The question addressed here is which biaxial strain in the (0001) plane yields a band gap of 6.2 eV for MgSiO3 (R-3), within 0.1 eV. It is answered by r2SCAN calculations in the unnamed code. The settings accessible to the calculations are restricted to -1.5, 0, +1.5 and +3 %.

At 0 %, a value of 7.1 eV is obtained. With the value too high and the direction of change not yet known, a second setting, +1.5 %, is tried. This gives 6.7 eV. The last two runs define a straight line that meets the target near +3.4 %. The closest setting that can be used is +3 %, which gives 6.2 eV. This result meets the target within the tolerance. The search was accordingly concluded, three runs having been made in all.